### Step by step: reaching a chosen band gap in Al2SbP (R3m) by changing the pressure

Using RPBE in VASP 6.6.1, we calculate the band gap of Al2SbP (R3m) at several settings of the pressure, looking for the one that gives 0.38 eV within 0.01 eV. Runs are available at 0, 0.5, 1 and 2 GPa and at no other settings.

Our starting point is 0 GPa, which gives 0.35 eV. The value from the first run, made at the end of the range, is too low. The remaining settings all lie on one side, so 1 GPa comes next. It yields 0.40 eV. A straight line through the last two runs reaches the target at about 0.60 GPa. The nearest available setting is 0.5 GPa, which gives 0.38 eV. This result is close enough to the target, so the search stops after three runs.

Below is the full list of runs from the steps above, kept in the order in which they were made.

| pressure (GPa) | band gap (eV) |
|---|---|
| 0 | 0.35 |
| 1 | 0.40 |
| 0.5 | 0.38 |